Which of the crystals that contain germanium has the target density?

Using PBE in VASP 6.6.1, we go through 12 crystals that contain germanium one by one, looking for a density of 8.020 g/cm³ within 0.200 g/cm³.

Below is the mean atomic mass for all candidates, known before the search starts.

| candidate | mean atomic mass (u) |
|---|---|
| Mg2TiGeS6 (R3) | 36.15 |
| VPtSiGe (Pm) | 86.68 |
| Cu6GeSn (Pmm2) | 71.58 |
| HfGe (P-3m1) | 125.56 |
| Mn3Cr3Ge2 (P-6m2) | 58.26 |
| SiGe5C2 (P-42m) | 51.91 |
| Ni7PtSi3Ge (Pm) | 63.57 |
| GaGeBiS4 (I-4m2) | 68.51 |
| Cr2GeC (P6_3/mmc) | 47.16 |
| NbNi2Ge (Pmmn) | 70.73 |
| TaNbGe (P3m1) | 115.50 |
| Cu2GeSbP (P4mm) | 70.49 |

Among crystals that contain germanium, a higher mean atomic mass has mostly gone with a higher density in earlier results. We use that to guide the choice.

1. First up is Cu6GeSn, with a density of 8.612 g/cm³.
2. Being too high, this points towards a lower mean atomic mass. The candidate Ni7PtSi3Ge, with a mean atomic mass of 63.57 u, gives 8.899 g/cm³.
3. The step to Ni7PtSi3Ge went against expectations and away from the target. The mean atomic mass alone does not decide the outcome, and we continue from here. Being too high, this points towards a lower mean atomic mass. The candidate SiGe5C2, with a mean atomic mass of 51.91 u, gives 5.028 g/cm³.
4. Drawing a straight line through the last two points, the target should sit at a mean atomic mass near 60.92 u. The closest remaining candidate is Mn3Cr3Ge2 at 58.26 u, which gives 7.962 g/cm³.

That fits the target of 8.020 g/cm³, so this crystal is the answer.